**Screening films that contain gallium for a wanted surface energy**

The task is to find, among 12 films that contain gallium, a crystal with a surface energy of 1.11 J/m², to within 0.04 J/m², calculating one candidate at a time with PBEsol in Quantum ESPRESSO. The earlier calculations give us the mean nearest-neighbour distance of every candidate, as the table shows:

```json
[
  {"candidate": "GaInAs2(100)", "crystal structure": "Pmn2_1", "film": "6.2 Å", "mean nearest-neighbour distance (Å)": 2.4939},
  {"candidate": "GaInSbAs(11-20)", "crystal structure": "P3m1", "film": "6.5 Å", "mean nearest-neighbour distance (Å)": 2.5355},
  {"candidate": "Ga3In2P5(11-20)", "crystal structure": "R3m", "film": "4.0 Å", "mean nearest-neighbour distance (Å)": 2.3489},
  {"candidate": "Ga2O3(100)", "crystal structure": "C2/m", "film": "6.0 Å", "mean nearest-neighbour distance (Å)": 1.8680},
  {"candidate": "GaP(110)", "crystal structure": "zinc blende", "film": "11.5 Å", "mean nearest-neighbour distance (Å)": 2.3355},
  {"candidate": "GaIn4AsP4(010)", "crystal structure": "Cm", "film": "4.1 Å", "mean nearest-neighbour distance (Å)": 2.4274},
  {"candidate": "MgGaAu2(10-10)", "crystal structure": "P6_3/mmc", "film": "11.4 Å", "mean nearest-neighbour distance (Å)": 2.6310},
  {"candidate": "GaInSe2(110)", "crystal structure": "P4/mmm", "film": "11.3 Å", "mean nearest-neighbour distance (Å)": 2.7477},
  {"candidate": "LaGaO3(11-20)", "crystal structure": "R-3c", "film": "8.3 Å", "mean nearest-neighbour distance (Å)": 2.0167},
  {"candidate": "GaAgTe2(110)", "crystal structure": "I-42d", "film": "6.7 Å", "mean nearest-neighbour distance (Å)": 2.6123},
  {"candidate": "AlGa5N6(10-10)", "crystal structure": "P31m", "film": "4.8 Å", "mean nearest-neighbour distance (Å)": 1.8621},
  {"candidate": "BaLiGaP2(100)", "crystal structure": "I-4m2", "film": "7.9 Å", "mean nearest-neighbour distance (Å)": 2.4897}
]
```

So, going by earlier results for films that contain gallium, a larger mean nearest-neighbour distance mostly means a lower surface energy, and that is how the candidate is chosen. We start with AlGa5N6(10-10), and its surface energy comes out as 1.98 J/m². We're above the target, so we pick GaIn4AsP4(010), whose mean nearest-neighbour distance of 2.4274 Å is larger. That gives 0.55 J/m². We're below the target, so we pick LaGaO3(11-20), whose mean nearest-neighbour distance of 2.0167 Å is smaller. That gives 1.08 J/m². With 1.08 J/m², LaGaO3(11-20) meets the target of 1.11 J/m². The search took three runs.